Finding the biaxial strain in the (10-10) plane that gives TaCu3Te3Se (R3m) a set mean nearest-neighbour distance

Using PBEsol in Quantum ESPRESSO, we searched for the biaxial strain in the (10-10) plane giving a mean nearest-neighbour distance of 2.485 Å for TaCu3Te3Se (R3m), to within 0.001 Å. Only the settings -2.4, -1.2, 0, +1.2 and +2.4 % were accessible to the calculations.

At +1.2 %, the first result was 2.490 Å. The result so far was too high. It is known that stretching a crystal usually moves its atoms apart, so -1.2 % was chosen next and gave 2.479 Å. A linear estimate from the last two runs put the target near +0.1 %, so we ran at 0 %, the closest setting available. It gave 2.485 Å. This met the target of 2.485 Å within the tolerance after three runs in total.